The question is this. Which of 11 crystals of three elements has a density of 5.54 g/cm³, within 0.20 g/cm³? The density is calculated for one candidate at a time, with PET-OMAD-S in UPET 0.3.1.

The table gives the mean atomic mass of each candidate. These values are known in advance.

| candidate | mean atomic mass (u) |
|---|---|
| Sc3InN4 (I4/mmm) | 38.2 |
| Ge2SiN4 (I-42d) | 32.8 |
| Hf2AlRu3 (P-3m1) | 114.5 |
| B6AsP5 (Cm) | 24.6 |
| MoSiC (I4mm) | 45.3 |
| CdNiO4 (Imma) | 39.2 |
| ScAl2As3 (P-6m2) | 53.9 |
| Ta2WSi6 (C222) | 79.4 |
| ZnSnSb2 (I-42d) | 106.9 |
| Ba2AgSb (Heusler) | 126.1 |
| GaHgSe2 (R-3m) | 107.1 |

We draw on earlier results for crystals of three elements. In these, a higher mean atomic mass usually comes with a higher density. The search is guided accordingly.

1. A first calculation, for Ge2SiN4, gives a density of 5.08 g/cm³.
2. The value is too low. A higher mean atomic mass is called for, so CdNiO4 comes next (39.2 u). The result is 4.50 g/cm³.
3. This result for CdNiO4 runs against the rule of thumb. Other factors besides the mean atomic mass play a part. The search proceeds. To bring the value up, we go to a higher mean atomic mass. The candidate ScAl2As3, at 53.9 u, gives 4.77 g/cm³.
4. A straight line through the two latest results suggests a mean atomic mass of about 95.8 u. Since ZnSnSb2 lies nearest, at 106.9 u, it is calculated next. The value is 5.74 g/cm³.

With this result the target is met. The search ends here.